The aim is to find, among 9 crystals of space group P4/nmm, a crystal whose electronic permittivity is within 0.1 of 4.5. Each candidate is calculated in turn with PBE in VASP.

The table lists the minimum direct gap of each candidate from previous calculations.

| candidate | minimum direct gap (eV) |
|---|---|
| LaCuSO | 1.69 |
| CsNaS | 2.51 |
| YClO | 5.12 |
| PbIF | 2.35 |
| LaOF | 4.71 |
| LaClO | 4.10 |
| ScClO | 4.18 |
| LiBeP | 1.59 |
| PbClF | 3.46 |

The choice uses the trend found earlier for crystals of space group P4/nmm: a larger minimum direct gap mostly comes with a lower electronic permittivity. First, YClO is calculated, giving 4.3. A smaller minimum direct gap should raise the result, so LaOF (4.71 eV) is calculated next, giving 3.6. Contrary to the rule of thumb, the result moved away from the target with LaOF. Factors other than the minimum direct gap play a role, and we go on. Being too low, the result calls for a smaller minimum direct gap. ScClO, with 4.18 eV, gives 3.9. A linear estimate from the last two results places the target at a minimum direct gap of about 3.12 eV. The closest remaining candidate is PbClF, at 3.46 eV, which gives 4.5. This is the crystal sought, and the search ends.